We are looking for a crystal among 8 crystals of space group P-3m1 that contain tin with a density of states near the Fermi level of 0.229 states/eV per atom, give or take 0.008 states/eV per atom. Each candidate is calculated in turn with r2SCAN+rVV10 in VASP 6.6.1.

From previous calculations, we already know the volume per atom of every candidate. They are listed below.

| candidate | volume per atom (Å³) |
|---|---|
| WSnSe2S2 | 21.946 |
| NbSnSe2S2 | 22.545 |
| SnTeSe | 29.010 |
| TaSnSe4 | 24.287 |
| TaSnSe2S2 | 22.631 |
| TiSnTe4 | 30.276 |
| GeSnC | 18.248 |
| PtSn2 | 22.850 |

Earlier results for crystals of space group P-3m1 that contain tin show that those with a larger volume per atom mostly have a higher density of states near the Fermi level. We use that to pick the next candidate. First up is TaSnSe4, with a density of states near the Fermi level of 0.353 states/eV per atom. The result is above the target, so we move to a smaller volume per atom and try GeSnC, at 18.248 Å³. It gives 0.113 states/eV per atom. A linear estimate based on the last two results lands at a volume per atom of about 21.167 Å³. The nearest remaining candidate, WSnSe2S2 (21.946 Å³), gives 0.240 states/eV per atom. After three runs, the search ends without a hit. The results and the search rule point to a volume per atom between 18.248 Å³ and 21.946 Å³ for the crystal we are after, and no candidate left on the list sits there. Closest result: WSnSe2S2, with 0.240 states/eV per atom.